Among 12 crystals of three elements, which one has a maximum atomic spin moment of 1.716 μB, within 0.060 μB? To answer this, we calculate the maximum atomic spin moment with revPBE in Quantum ESPRESSO 7.5, one candidate after another. The structures used here come from an earlier relaxation with PBE.

The table below gives the density of states near the Fermi level of each candidate, taken from earlier calculations.

| candidate | DOS within 0.2 eV of the Fermi level (states/eV per atom) |
|---|---|
| ScFePd (Imma) | 0.9 |
| Co2NiIr (Pmm2) | 1.0 |
| MnNiH4 (Cmmm) | 0.2 |
| CrAlNi6 (P4/mmm) | 1.2 |
| V3CrO6 (R3) | 1.3 |
| FePbO2 (P4/mmm) | 0.6 |
| NbCrC2 (R-3m) | 0.5 |
| FeCo2Te4 (C2/m) | 0.7 |
| LaFeO3 (cubic perovskite) | 0.4 |
| VCo2Sn (Heusler) | 1.0 |
| Co4AgRh (P-6) | 0.8 |
| Mn3CrO6 (R3) | 0.5 |

Among crystals of three elements, a higher density of states near the Fermi level mostly goes with a smaller maximum atomic spin moment. We use this to guide the search.

The starting candidate is Co4AgRh. The value obtained is 1.890 μB.

Too high. We move to a higher density of states near the Fermi level and select ScFePd, with 0.9 states/eV per atom. There the value is 2.493 μB.

Contrary to the guide, ScFePd took us further from the target. Evidently the density of states near the Fermi level does not decide everything. We go on. We were above the target. Following the rule of thumb, we tried V3CrO6, whose density of states near the Fermi level of 1.3 states/eV per atom is higher. The result was 1.220 μB.

Drawing a straight line through the last two points, we expect the target at a density of states near the Fermi level of roughly 1.1 states/eV per atom. We take CrAlNi6 (1.2 states/eV per atom), the nearest remaining. The result is 1.689 μB.

The search is complete after four runs. This is the crystal sought.